This search looks for the strain along [010] under uniaxial stress that gives CoNi2Cu (P2/m) a volume per atom of 11.11 Å³, within 0.01 Å³. All runs use MACE-MPA-0 in MACE. The available settings are -2.4, -1.6, -0.8 and 0 %. No others can be run.

First setting -0.8 %. The value comes out as 11.15 Å³. The result is too high. From physics, stretching a crystal usually gives it more volume. That points to -1.6 % as the next setting. -1.6 % gives 11.11 Å³. This lies within the tolerance. The search ends.